At which pressure does the volume per atom of HfTe2 (CdI2 type) reach 26.133 Å³, to within 0.200 Å³? Calculations with PBE+D3(BJ) in VASP are used to find out. A run may be requested at 0, 2, 4, 6 and 8 GPa, but not at any other setting.

A first calculation at 6 GPa yields 25.242 Å³. As things stand the result is too low. We know that pressure lowers the volume per atom, and this points towards 2 GPa. That setting gives 27.102 Å³. Drawing a straight line through the last two results, we expect the target at about 4.1 GPa. The nearest setting we can use is 4 GPa. It gives 26.075 Å³. Since this is close enough to 26.133 Å³, the search ends at this point.